**Comparing crystals that contain tantalum against a target formation energy**

This brief searches 13 crystals that contain tantalum for one whose formation energy is -3.433 eV/atom, to within 0.080 eV/atom. Each candidate is calculated in turn with r2SCAN, using GPAW 26.7.0.

For every candidate, the mean atomic mass is known in advance and given below.

| candidate | mean atomic mass (u) |
|---|---|
| TaW2N3 (Cm) | 98.44 |
| LaTaPb2O6 (Fm-3m) | 83.03 |
| HfTaRu2O8 (C2/m) | 57.46 |
| TaCrN2 (Imm2) | 65.24 |
| ZrTa2C3 (Immm) | 81.53 |
| TaVRu2 (P4/mmm) | 108.51 |
| La2TaNbO8 (P2) | 56.64 |
| TaZn3 (Cu3Au type) | 94.27 |
| TaNb3As2P2 (Cm) | 83.93 |
| Ta2Nb4C3 (Cm) | 85.51 |
| TaCuN2 (R-3m) | 68.13 |
| Ti2TaNbSi4 (Pmm2) | 60.24 |
| Ta3Al5 (Pmmm) | 84.72 |

Earlier results for crystals that contain tantalum show that those with a higher mean atomic mass mostly have a higher formation energy. This guides the choice of candidates. Calculating TaW2N3 first gives a formation energy of -0.549 eV/atom. This is too high, so a crystal with a lower mean atomic mass is tried next: La2TaNbO8, whose mean atomic mass is 56.64 u. It gives -3.475 eV/atom. The result is close enough to -3.433 eV/atom, so this crystal is the one the search was looking for.